We want the mean nearest-neighbour distance of ScAlN2 (Pna2_1) to come to 1.8431 Å, within 0.0030 Å, by changing the thickness of a film with (010) faces. Calculations with r2SCAN in the unnamed code show when it does. Only the settings 3.4, 6.8, 10.3 and 13.7 Å are available for runs.

A first run at 13.7 Å gives 1.9081 Å. The first result, taken at an end of the range, was too high. That leaves settings on one side only, so we go on with 10.3 Å, which yields 1.9003 Å.

Right direction, but not far enough. The next run, at 6.8 Å, gives 1.8825 Å. Closer, but not there yet, so the next run goes on to 3.4 Å: 1.8421 Å. This meets the target within the tolerance, and the search ends.

All runs described so far are collected in the following table in the order of calculation.

```
thickness (Å)	mean nearest-neighbour distance (Å)
13.7	1.9081
10.3	1.9003
6.8	1.8825
3.4	1.8421
```